The question is which biaxial strain in the (001) plane brings the maximum zone-centre phonon frequency without LO shift of SiGe (Imm2) to 423.8 cm⁻¹, within 2.0 cm⁻¹. It is answered by GFN1-xTB calculations carried out with tblite 0.8.0. Runs are available at -2, -1, 0, +1 and +2 % and at no intermediate or further settings.

The first run, at 0 %, gives 435.4 cm⁻¹. This is too high. Since one run does not show which direction to go, a second run is made at +2 %. It gives 408.7 cm⁻¹. A straight line through the last two runs reaches the target at about +0.9 %. The nearest available setting is +1 %, which gives 422.8 cm⁻¹. This is sufficiently close to the target of 423.8 cm⁻¹, so the search ends after three runs.

The following table gives every run described above, in the order performed.

```
strain (%)  max. phonon at Γ, no LO shift (cm⁻¹)
0                                          435.4
2                                          408.7
1                                          422.8
```